Which of 15 crystals that contain indium has a shear modulus of 42 GPa, to within 3 GPa? The shear modulus is obtained candidate by candidate from MACE-MPA-0 calculations in MACE. Each candidate's mean nearest-neighbour distance has been determined in earlier calculations. The values are as follows.

| candidate | structure | mean nearest-neighbour distance (Å) |
|---|---|---|
| InBAsP | Pmn2_1 | 2.147 |
| Sc5In2N7 | R-3m | 2.274 |
| InCu9SnSb | P4mm | 2.728 |
| Zr2InCoAu | Cmmm | 2.690 |
| In3AsPN | Pm | 2.378 |
| GaIn3SbP3 | R3m | 2.527 |
| In2CO | P-6m2 | 2.275 |
| Sr2YInSe5 | Cmc2_1 | 2.802 |
| Ga2InB2P5 | I-4m2 | 2.196 |
| LiInTe2 | P3m1 | 2.753 |
| In6As5N | P3m1 | 2.548 |
| Al3Ga4InAs8 | R3m | 2.490 |
| GaInN2 | P3m1 | 2.014 |
| InBSb2 | R3m | 2.444 |
| YScInN3 | Pm | 2.311 |

The choice of candidates rests on a trend seen in earlier results for crystals that contain indium, where a larger mean nearest-neighbour distance mostly comes with a lower shear modulus.

For the first candidate, Sc5In2N7, the calculation gives 115 GPa.

The value lies above the target. The search therefore moves to Sr2YInSe5, with a larger mean nearest-neighbour distance of 2.802 Å, and obtains 20 GPa.

A linear estimate from the last two results puts the target near a mean nearest-neighbour distance of 2.680 Å. The nearest remaining candidate is Zr2InCoAu, at 2.690 Å, which yields 41 GPa.

The result matches the target of 42 GPa within the tolerance, so this is the crystal that was looked for.